To find out which share of Cu replaced by Au brought the density of MgCuSn (half-Heusler) to 7.82 g/cm³ (within 0.10 g/cm³), I did a series of calculations in VASP with PBE. The calculations could only be run at 0, 25, 50, 75 and 100 %.

The first run, at 100 %, gave 8.19 g/cm³. The result from the first run, made at an end setting, was too high. Because no setting existed past that end, the search could only continue in one direction, and 75 % gave 7.60 g/cm³. No setting hit the target. The results for 75 % and 100 %, which are neighbours among the available settings, bracketed 7.82 g/cm³, but neither was within the tolerance. The closest was 75 % at 7.60 g/cm³, and a straight line between the two results reaches the target at about 84 %.